The task is set for CF4 (C2/c). At which pressure does its minimum direct gap come to 11.202 eV, within 0.050 eV? Calculations with r2SCAN+D3(BJ)-ATM in the unnamed code are used to answer this. Calculations can be carried out at 0, 2, 4 and 8 GPa, and at no other settings.

At 0 GPa, a first value of 10.524 eV is obtained. Too low a value was returned by the first run. That run had been made at an extreme setting. For this reason the remaining candidates all lie on one side, and 4 GPa is taken next. The result is 11.177 eV. With this, the tolerance is met after two runs. No further runs are made.